## Adjusting biaxial strain in the (0001) plane to reach a set in-plane stress in Zr2InC (P6_3/mmc)

At which biaxial strain in the (0001) plane would the in-plane stress of Zr2InC (P6_3/mmc) come to 3.650 GPa, within 0.900 GPa? This was determined by PBEsol calculations in GPAW 26.7.0. Only the settings -3, -1.5, +1.5 and +3 % were available for the runs.

The first run, at -3 %, gave -9.915 GPa.

At this point the result was too low. It is known that more stretching needs more tensile stress. The search therefore moved to +1.5 %, which gave 4.275 GPa. The tolerance was met at this point, and the search ended.